**A target formation energy among crystals that contain indium**

This search looks for a formation energy of −0.164 eV/atom, within 0.040 eV/atom, among 11 crystals that contain indium. Each candidate is calculated in turn with RPBE in VASP. For each candidate, the volume per atom is known from previous calculations. These values are shown below.

| candidate | structure | volume per atom (Å³) |
|---|---|---|
| InFe2BiO6 | R3 | 12.624 |
| GaInSe2 | P4/mmm | 24.694 |
| AlGa2InPN3 | Pm | 14.967 |
| GaInTe2 | P4/mmm | 29.832 |
| GaInBiP | P3m1 | 30.794 |
| GaInSb2 | R3m | 34.457 |
| GaInSbP | P3m1 | 29.293 |
| ScAl2InN4 | R3m | 10.581 |
| Sc5InN6 | P2/m | 12.058 |
| ScInN2 | P4/mmm | 12.628 |
| Sc3In2N5 | I4/mmm | 12.438 |

The choice of candidates follows a trend in earlier results for crystals that contain indium. There, a larger volume per atom mostly comes with a higher formation energy. We compute ScInN2 first and obtain −0.572 eV/atom. Since the value is below the target, we try GaInSe2, with a larger volume per atom of 24.694 Å³. This gives −0.329 eV/atom. A straight line through the last two results puts the target at a volume per atom of about 32.887 Å³. Among the remaining candidates, GaInSb2 comes nearest, at 34.457 Å³. It gives −0.153 eV/atom. With this result inside the tolerance, the search identifies this crystal and stops.